At which biaxial strain in the (0001) plane does the minimum direct gap of AlBP2 (P3m1) come to 1.294 eV, to within 0.020 eV? This is answered here by r2SCAN calculations using VASP. Only the settings -2, -1, 0, +1 and +2 % can be used for runs.

The search is begun at +1 %, where 1.127 eV is found.

Too low a value is obtained, and with one run alone the direction cannot be judged. A second run at +2 % gives 1.041 eV.

On a straight line through the last two results the target lies near -0.9 %. This is approximated by -1 %, which gives 1.293 eV.

The result agrees with the target, 1.294 eV, to within the tolerance. The search is therefore stopped.